Our aim is to find the biaxial strain in the (11-20) plane at which GeTe (R3m) has a minimum direct gap of 0.90 eV, within 0.01 eV. To this end we carry out a series of r2SCAN calculations in GPAW 26.7.0. In answering this, we are restricted to the settings at which a run can be made, namely -1.6, -0.8, 0, +0.8 and +1.6 %.

At +0.8 %, the first calculation gives a value of 0.86 eV. The value is below the target, but from one run alone we cannot tell in which direction to go. A second run at +1.6 % gives 0.90 eV. This meets the target of 0.90 eV within the tolerance, which brings the search to an end.